# Finding the pressure that gives ZrHfCo4Si4 (Cmmm) a wanted mean nearest-neighbour distance

The question is which pressure gives ZrHfCo4Si4 (Cmmm) a mean nearest-neighbour distance of 2.3491 Å, allowing a deviation of 0.0020 Å. I answer it with UPET, at the PET-OMat-S level. For this question I am restricted to runs at 0, 2.5, 5 and 10 GPa.

A first calculation at 10 GPa yields 2.3324 Å. Because pressure usually brings the atoms closer together, a value that is too low tells me which side to search. I choose 5 GPa and obtain 2.3494 Å. This is within the tolerance, so I stop here.